# Searching films with (010) faces that contain silicon for a target work function

Using VASP 6.6.1 with PBEsol, we calculate the work function of 16 films with (010) faces that contain silicon, one at a time, looking for a value of 4.48 eV within 0.08 eV. Earlier calculations have already provided the mean nearest-neighbour distance for all the candidates, which are listed here.

```
candidate        crystal structure                     film  mean nearest-neighbour distance (Å)
Ni2SiGe(010)                Pmn2_1                    5.2 Å                               2.3192
Y2AlSi2Sn(010)                C2/m                    6.2 Å                               2.7389
CoNi3Si4(010)               Pmc2_1                   11.3 Å                               2.2417
PdPtSi2(010)                Pmn2_1                    5.6 Å                               2.3977
CoNi2Si3(010)                    –  10 Å, Co at the surface                               2.2930
W2Si3Ge(010)                  Amm2                    9.1 Å                               2.5294
Pt2SiGe(010)                P2_1/m                    5.5 Å                               2.4043
WMoSi4(010)                      –   8 Å, Si at the surface                               2.5241
Ta2W3MoSi3(010)                  –   9 Å, Mo at the surface                               2.5105
PdSi(010)                     Pnma                    3.4 Å                               2.3270
ZrIr2MoSi2(010)             Pmc2_1                   21.7 Å                               2.4681
CeSi(010)                     Pnma                    3.8 Å                               2.6558
TiWSi4(010)                   Amm2                   10.0 Å                               2.5206
ZrPtSi2(010)                Pmc2_1                    6.9 Å                               2.5064
Si3GeC2(010)                    Cc                    5.0 Å                               1.9394
NiPt5Si3(010)                 Amm2                   16.9 Å                               2.3850
```

Among films with (010) faces that contain silicon, a larger mean nearest-neighbour distance has mostly gone with a smaller work function in earlier results. This helps us decide which candidate to try.

The first candidate is PdSi(010), whose work function comes out at 4.68 eV. The result is above the target, so we move to a crystal with a larger mean nearest-neighbour distance. We choose NiPt5Si3(010) (2.3850 Å), which gives 5.20 eV. This result for NiPt5Si3(010) goes against the rule of thumb, moving away from the target. The mean nearest-neighbour distance is evidently not the only factor, so the search goes on. To bring the value down, we pick a crystal with a larger mean nearest-neighbour distance: W2Si3Ge(010), at 2.5294 Å. This gives 4.46 eV. As this falls within the tolerance, the search ends with this crystal, after three runs in total.